For Cs2O2 (Immm), which pressure gives a width of the top valence band of 0.64 eV, within 0.01 eV? We answer this with calculations in the unnamed code, using PBE. Only the settings -1, 0, 0.3, 0.7, 1.5, 3, 5, 7.5 and 10 GPa are available for calculation.

The search starts at 0 GPa. The result there is 0.62 eV.

That is too low, and one run does not show which way to go, so a second run is made at 0.3 GPa. It gives 0.64 eV. The value lies inside the tolerance, so the search finishes with two runs.